Sought: the pressure that gives InN (wurtzite) a longitudinal speed of sound of 5.96 km/s ± 0.02 km/s. Method: PBEsol. Program: Quantum ESPRESSO. Calculations are available only at 0, 5, 10, 15 and 20 GPa.

An initial calculation at 0 GPa gives 5.48 km/s.

The value from the first run, taken at the outermost setting, was too low. This left one side of the range open, and 10 GPa was tried next, with the result 5.76 km/s.

The straight line through the previous two results meets the target at roughly 17.1 GPa, so the next run is at 15 GPa, the closest setting available. It gives 5.87 km/s.

By a linear estimate from the two latest runs, the target lies at about 19.1 GPa. The run is made at 20 GPa, the nearest possible setting, and gives 5.97 km/s.

This is within the tolerance of the target, and the search ends.